Our task is to find, among 14 crystals of space group R-3, a crystal whose minimum direct gap is 3.1 eV, within 0.2 eV. We use HSE06 in VASP and calculate one candidate after another. The crystal structures themselves come from an earlier relaxation with PBEsol, a separate method.

The table below lists the mean atomic mass of each candidate, which we already know.

```
candidate	mean atomic mass (u)
Sr2TaBiO6	66.1
MgSiO3	20.1
La4Ti3O12	46.9
SiSn3O8	42.7
Li2TaNbO6	38.4
MgAg2C2O6	32.7
Li2NbBiO6	41.2
CdTiO3	41.7
RbAsF6	34.3
IClO	59.4
ZrMnO3	38.8
Na2MoSnO6	35.7
Li8SnO6	18.0
ZnGeO3	37.2
```

Here is a helpful pattern from earlier results: among crystals of space group R-3, the minimum direct gap mostly falls as the mean atomic mass rises. So we let the mean atomic mass guide our choice.

We begin with ZnGeO3, and the result is 4.5 eV. We are above the target, which points to a higher mean atomic mass. The next candidate is SiSn3O8, with a mean atomic mass of 42.7 u, and it gives 3.0 eV. This crystal matches the target of 3.1 eV, so we are done after two runs.